For LiLaRu2O6 (P4/mmm), the pressure giving a lattice parameter a of 3.8305 Å, with a tolerance of 0.0060 Å, was searched for. The calculations were carried out at the PET-OMat-S level using UPET 0.3.1. No runs can be carried out except at 0, 5, 10 and 20 GPa.

At 0 GPa, a value of 3.9548 Å was obtained in the first run. So far the result is too high. It is known that pressure usually shortens the lattice parameters. Accordingly, 5 GPa is chosen as the next setting, and 3.9176 Å is obtained.

A straight line through the last two runs reaches the target at about 16.7 GPa. The nearest available setting, 20 GPa, was used next and gave 3.8283 Å. With 3.8283 Å at 20 GPa, the target of 3.8305 Å is met. The search required three runs.